We search for the thickness of a film with (001) faces at which the work function of SrSi2 (P4_132) reaches 3.395 eV within 0.010 eV, using r2SCAN calculations in GPAW. The available settings are limited to 4.9, 6.5, 8.1 and 9.7 Å.

The first run, at 9.7 Å, gives 3.578 eV. The result at the extreme setting exceeds the target, which leaves settings on a single side. Of these, 6.5 Å is the next to run, and it returns 3.395 eV. This satisfies the tolerance, and the search concludes.